Which of 10 crystals of two elements has a maximum atomic spin moment of 2.84 μB, within 0.09 μB? I worked through them one at a time with r2SCAN calculations in VASP. From earlier calculations I already had the mean nearest-neighbour distance of each candidate:

\begin{tabular}{lrr}
\hline
candidate & structure & mean nearest-neighbour distance (Å) \\
\hline
Al3Co4 & I4/mmm & 2.46 \\
Co7Ni & Pmm2 & 2.46 \\
Fe3Pb & Fm-3m & 2.67 \\
EuSe & rock salt & 3.05 \\
MnS2 & Pa-3 & 2.24 \\
Fe3C & Pnma & 2.02 \\
MnSb & NiAs type & 2.80 \\
Co2Ni & Cm & 2.45 \\
CoH & rock salt & 1.84 \\
CoCu5 & P4/mmm & 2.49 \\
\hline
\end{tabular}

For crystals of two elements, earlier results show that those with a larger mean nearest-neighbour distance mostly have a larger maximum atomic spin moment, so I used that to guide the choice.

I started with Fe3C, which gives 2.52 μB.

To bring the value up, Co2Ni is chosen for its larger mean nearest-neighbour distance (2.45 Å). Result: 1.89 μB.

That result for Co2Ni goes against the trend, so the mean nearest-neighbour distance alone doesn't decide it. I continued from this point. To bring the value up, Fe3Pb is chosen for its larger mean nearest-neighbour distance (2.67 Å). Result: 2.86 μB.

That matches 2.84 μB, so this is the crystal I was after, found in three runs.